## Searching crystals with the antifluorite structure for a target density

The question is which of 15 crystals with the antifluorite structure has a density of 3.23 g/cm³, within 0.40 g/cm³. The density is calculated with PBEsol in the unnamed plane-wave code, one candidate at a time.

The search can draw on the mean atomic mass, which is known for every candidate:

| candidate | mean atomic mass (u) |
|---|---|
| Al2Au | 83.64 |
| Mg2C | 20.21 |
| Tl2O | 141.59 |
| Na2Te | 57.86 |
| K2Br | 52.70 |
| Tl2S | 146.94 |
| Ta2Si | 129.99 |
| Li2O | 9.96 |
| K2Se | 52.39 |
| K2Ir | 90.14 |
| Li2S | 15.31 |
| Li2Se | 30.95 |
| Ir2P | 138.47 |
| Na2I | 57.63 |
| Cu2Se | 68.69 |

Within crystals with the antifluorite structure, those with a higher mean atomic mass have mostly shown a higher density in earlier results, and the selection follows this rule. K2Br comes first and gives 1.94 g/cm³. The next candidate, Cu2Se, has a higher mean atomic mass of 68.69 u, chosen because the last result was too low. Its result is 7.32 g/cm³. From a linear estimate, the target should correspond to a mean atomic mass of about 56.53 u. Next is Na2I, whose mean atomic mass of 57.63 u is nearest to that, giving 2.44 g/cm³. Following a straight line through the two latest results, the target lies at a mean atomic mass near 59.42 u, so Na2Te (57.86 u), the nearest remaining candidate, is tried and gives 3.03 g/cm³. This is the crystal that matches 3.23 g/cm³, found after four runs.